Our target is a volume per atom of 32.88 Å³ for Ge2SnPb (R3m), with a tolerance of 0.01 Å³. The quantity to vary is the strain along [0001] under uniaxial stress. Calculations are done with RPBE in VASP 6.6.1. Runs are possible only at the settings -0.5, 0, +0.5 and +1 %.

Start with a run at 0 %. This gives 32.98 Å³.

Physics helps here: stretching a crystal usually gives it more volume. The current value is too high. So we move to -0.5 %. Its result is 32.89 Å³. The tolerance is met. The search took two runs.